# MgZnHgTe3 (Imm2): adjusting the biaxial strain in the (001) plane to obtain a set volume per atom

The question was at which biaxial strain in the (001) plane MgZnHgTe3 (Imm2) would have a volume per atom of 32.886 Å³, to within 0.040 Å³. Calculations with r2SCAN in VASP were used to answer it. Calculations could be done only for the settings -2, -1, 0, +1 and +2 %, and no values between or beyond these were available.

A first run was made at 0 %. It gave 32.528 Å³. At this point the value was too low. From physics, stretching a crystal usually gives it more volume. Following this, +2 % was run next and gave 32.963 Å³. The target was enclosed by the runs at 0 % and +2 %. A run at +1 %, between them, gave 32.759 Å³. The search ended without a suitable setting. The target of 32.886 Å³ lay between the results for +1 % and +2 %, which are neighbouring settings, but neither result was within the tolerance. The closer one was +2 %, with 32.963 Å³, and a straight line between the two results reached the target at about +1.6 %.